## Finding the share of Ni replaced by Fe for a target maximum zone-centre vibration frequency in MnCoNi6 (P4/mmm)

For MnCoNi6 (P4/mmm), the maximum zone-centre vibration frequency depends on the share of Ni replaced by Fe. This search finds the share of Ni replaced by Fe that gives a maximum zone-centre vibration frequency of 317.80 cm⁻¹, within 2.00 cm⁻¹. The calculations are done with MEAM in LAMMPS 22 Jul 2025. Runs are possible only at the following settings: 0, 16.7, 50 and 83.3 %.

A first calculation is made at 16.7 %. It returns 302.90 cm⁻¹. The first value falls short of the target. To find the direction, a second run is made at 50 %. Its result is 289.58 cm⁻¹.

The direction was wrong. A run at 0 %, on the opposite side, follows. The result is 317.48 cm⁻¹. The target of 317.80 cm⁻¹ is reached within the tolerance. The search stops after three runs.